Searching films that contain silicon for a target work function

Goal: find which of 12 films that contain silicon comes to a work function of 4.013 eV, within 0.040 eV. I ran PBE in CP2K, one candidate after another.

For each candidate, the mean nearest-neighbour distance from earlier calculations is as follows.

```
candidate         crystal structure                    film  mean nearest-neighbour distance (Å)
HfTiSi2(100)                 Pmn2_1                   5.5 Å                                2.495
Ni2IrRuSi4(110)                   –  8 Å, Ir at the surface                                2.460
MoSi2(0001)                  P6_222                  10.9 Å                                2.506
Zr3Ti2Si10(001)                   –  9 Å, Ti at the surface                                2.514
NbWSi4(010)                  P2_1/m                   4.6 Å                                2.551
NiPtSi2(100)                 Pmn2_1                  10.5 Å                                2.333
TiSi(100)                      Cmmm                   3.6 Å                                2.675
VCoSi(010)                     Pnma                   3.5 Å                                2.232
SrYAl4Si4(11-20)                  –   8 Å, Y at the surface                                2.602
WMoSi4(100)                       –  8 Å, Si at the surface                                2.544
W2Si2GeC(110)                     –   9 Å, C at the surface                                2.200
NiSi2(0001)               CdI2 type                  15.9 Å                                2.390
```

Among films that contain silicon, a larger mean nearest-neighbour distance has mostly gone with a smaller work function in earlier results, so I let that guide which candidate to try.

The first candidate is WMoSi4(100), and its work function comes out as 4.533 eV. That is too high, so next is a crystal with a larger mean nearest-neighbour distance: TiSi(100), with 2.675 Å. It gives 3.735 eV. By a straight line through the two latest results, the target lies near a mean nearest-neighbour distance of 2.629 Å. So next is SrYAl4Si4(11-20), at 2.602 Å: 4.024 eV. This crystal fits the target within the tolerance, and I stopped the search after three runs.